The task is to identify, among 11 crystals that contain manganese, one with a net spin moment per atom of 1.164 μB within 0.090 μB. Calculations with PBE in GPAW 26.7.0 are carried out for one candidate at a time.

Earlier calculations provide the volume per atom for every candidate, as set out in the following table.

```json
[
  {"candidate": "Cs4MnCoS4", "structure": "I222", "volume per atom (Å³)": 33.286},
  {"candidate": "MnRuAs", "structure": "P-62m", "volume per atom (Å³)": 14.822},
  {"candidate": "Mn3Cu2AuSn2", "structure": "Pm", "volume per atom (Å³)": 15.825},
  {"candidate": "MnSe", "structure": "rock salt", "volume per atom (Å³)": 19.608},
  {"candidate": "MnFe4Co3", "structure": "Cmmm", "volume per atom (Å³)": 11.578},
  {"candidate": "Mn2CoSnO6", "structure": "R3", "volume per atom (Å³)": 10.796},
  {"candidate": "MnFe3Co2", "structure": "P-3m1", "volume per atom (Å³)": 11.549},
  {"candidate": "MnGa4", "structure": "Im-3m", "volume per atom (Å³)": 17.711},
  {"candidate": "MnCoO2", "structure": "R-3m", "volume per atom (Å³)": 10.207},
  {"candidate": "MgMnSe2", "structure": "P-4m2", "volume per atom (Å³)": 25.747},
  {"candidate": "MnFePdPt", "structure": "Pmmm", "volume per atom (Å³)": 14.464}
]
```

The choice among the candidates draws on earlier results for crystals that contain manganese, in which those with a larger volume per atom mostly have a smaller net spin moment per atom.

The first candidate is MnFe4Co3, whose net spin moment per atom comes out as 2.189 μB.

Because the result is too high, a candidate with a larger volume per atom followed, namely MnSe with 19.608 Å³. The calculated value is 0.000 μB.

From a linear estimate through the last two points, a volume per atom of about 15.338 Å³ is expected to meet the target. Mn3Cu2AuSn2, with 15.825 Å³, lies closest, and it gave 1.141 μB.

This crystal meets the requirement, and the search is accordingly closed.